We want the electron affinity of Rb2CdCl4 (I4/mmm) to come to 2.841 eV, within 0.010 eV, by changing the thickness of a film with (100) faces. Calculations with PBE in CP2K 2026.2 show when it does. The structures themselves were relaxed with PBEsol, not with the method used for the values. The choice is limited to 5.2, 7.8, 10.4 and 13 Å, the only settings at which runs can be made.

The first run, at 10.4 Å, gives 2.949 eV. The result lies above the target. A second run at 7.8 Å shows which way to go: it gives 2.840 eV. That is close enough to the target of 2.841 eV, and we are done after two runs.